**Screening crystals of space group P4_2/mnm for a chosen formation energy**

In this section I try to find which of 14 crystals of space group P4_2/mnm has a formation energy of −1.4328 eV/atom to within 0.0900 eV/atom, calculating the formation energy of one candidate after another with PBEsol in GPAW 26.7.0. The following table summarises the volume per atom of each candidate as known from earlier calculations.

```
candidate  volume per atom (Å³)
CoP2O6                     8.22
In3Fe                     20.32
WO2                       10.94
In3Os                     22.17
Nb2CoO6                   11.16
Tl3Co                     22.25
ZnO                       12.34
SnO2                      12.12
In3Co                     19.98
BeS                       14.97
Ta2CdO6                   12.39
Ga3Fe                     15.58
Ga3Os                     17.75
Ga3Co                     15.28
```

Previous results for crystals of space group P4_2/mnm reveal a tendency for a larger volume per atom to accompany a higher formation energy, and the candidates were chosen with this in mind.

The search begins with In3Os, for which the calculation gives 0.0206 eV/atom. The result is too high, which points to a smaller volume per atom. The next candidate is therefore Ga3Co, with a volume per atom of 15.28 Å³, and it gives −0.3107 eV/atom. As this is too high, a crystal with a smaller volume per atom was needed, so WO2 (volume per atom of 10.94 Å³) came next and gave −1.9612 eV/atom. Drawing a straight line through the last two results, the target would be reached at a volume per atom of about 12.33 Å³, so the nearest remaining candidate, ZnO (12.34 Å³), was calculated next and gives −1.4314 eV/atom. This value is sufficiently close to the target, so this crystal is the one the search was aiming for.